### IrSn2 (fluorite): determination of the pressure required for a specified minimum optical phonon frequency

The task is to find the pressure at which the minimum optical phonon frequency of IrSn2 (fluorite) reaches 147.95 cm⁻¹, to within 0.50 cm⁻¹. Calculations with PBEsol in VASP 6.6.1 are used to answer it. Only the settings 0, 1, 2 and 4 GPa are available for calculation.

The first run, at 2 GPa, gives 150.83 cm⁻¹. The value is above the target. With only one point the direction is unknown, so we tried 4 GPa, which gives 156.09 cm⁻¹. A straight line through the last two runs reaches the target at about 0.9 GPa. The nearest available setting is 1 GPa, which gives 148.07 cm⁻¹. The value falls within tolerance, which concludes the search after three runs.